Which biaxial strain in the (100) plane brings the in-plane stress of B3PN2 (I-4m2) to a set value?

We look for the biaxial strain in the (100) plane that brings the in-plane stress of B3PN2 (I-4m2) to -15.49 GPa, with a tolerance of 1.00 GPa. Each run uses AM05 in VASP. You can run the calculation only at -2, -1, +1 and +2 %.

The search begins at -1 %, which gives -7.31 GPa. The current value is too high. From physics we know that more stretching needs more tensile stress, so -2 % is the sensible next choice. It yields -15.11 GPa. With this result the search is complete.